## Finding a crystal with a chosen transverse speed of sound among crystals that contain selenium

This search looks among 11 crystals that contain selenium for one whose transverse speed of sound is 1.53 km/s within 0.05 km/s, calculating candidates one by one with PET-MAD-S 1.6 in UPET.

The table below gives the known mean atomic mass of each candidate.

| candidate | mean atomic mass (u) |
|---|---|
| Cu2GeSe2S (Imm2) | 65 |
| Y4P2Se3 (P-43m) | 73 |
| Zn4TeSeS2 (P3m1) | 67 |
| Cu4TeSeS2 (P3m1) | 66 |
| GaInSe3 (P6_3/mmc) | 84 |
| Zn4SeS3 (P3m1) | 55 |
| Mg3Zn3Se2S4 (P3m1) | 46 |
| ScAg3Bi2Se6 (P-3m1) | 105 |
| BaSeO3 (P2_1/m) | 53 |
| ZnHg3Se2S2 (Pm) | 111 |
| Ag3Bi2PSe6 (P-3m1) | 104 |

The choice of candidates was guided by earlier results for crystals that contain selenium, in which a higher mean atomic mass mostly came with a lower transverse speed of sound. For the first candidate, Cu2GeSe2S, the calculation gives 2.27 km/s. This is too high, so a crystal with a higher mean atomic mass comes next: Ag3Bi2PSe6, whose mean atomic mass is 104 u. It gives 1.71 km/s. To bring the result down, we choose a crystal with a higher mean atomic mass, ZnHg3Se2S2 at 111 u, which gives 1.51 km/s. That places it within the tolerance, and the search concludes after three runs.